The in-plane stress of NiSb (NiAs type) is to be brought to 2.397 GPa, within 0.400 GPa, by choosing the biaxial strain in the (0001) plane. Calculations use r2SCAN in VASP. Only the settings -2, -1, +1 and +2 % are available for calculation.

A first calculation at +2 % gives 4.027 GPa. The search has so far given a value that is too high. We used the fact that more stretching needs more tensile stress to choose the next setting. That setting is +1 %. The result is 2.151 GPa. With 2.151 GPa, the run at +1 % meets the target of 2.397 GPa. The search used two runs.